Looking through crystals that contain titanium for a given transverse speed of sound

We look among 15 crystals that contain titanium for one with a transverse speed of sound of 2.6 km/s, within 0.1 km/s. The transverse speed of sound is calculated with PBEsol in the unnamed code, one candidate after another. The table below gives the mean atomic mass of each candidate, which is known beforehand.

| candidate | structure | mean atomic mass (u) |
|---|---|---|
| TiCuW | P4/nmm | 98 |
| Zr2TiSi2 | P4/mbm | 57 |
| TiWSiC | Pmm2 | 68 |
| TiAlIrW | F-43m | 113 |
| TiO2 | P6_222 | 27 |
| BaTiO3 | R3m | 47 |
| Ti4Co4Sb3As | P-43m | 72 |
| TiTaGe2 | Amm2 | 94 |
| TiTaCN | Pmm2 | 64 |
| HfTi3Se8 | P1 | 79 |
| Ti2TaW5 | I4/mmm | 149 |
| TiVO4 | Pmn2_1 | 27 |
| Ti6NO2 | P-31m | 37 |
| TiTaNb2C4 | P2/m | 58 |
| Ti3InN2 | P6_3/mmc | 48 |

Among crystals that contain titanium, a higher mean atomic mass mostly goes with a lower transverse speed of sound, as earlier results show. This tells us which candidates to try first.

The first candidate is Ti4Co4Sb3As. Its transverse speed of sound is 3.4 km/s. The result lies above the target, and we therefore turn to a crystal with a higher mean atomic mass: TiCuW, whose mean atomic mass is 98 u. It gives 2.8 km/s. A straight line through the last two results puts the target at a mean atomic mass of about 107 u. Of the candidates left, TiAlIrW comes nearest, at 113 u, and it gives 2.6 km/s. With this value inside the tolerance, the search is complete after three runs, and this crystal is the one sought.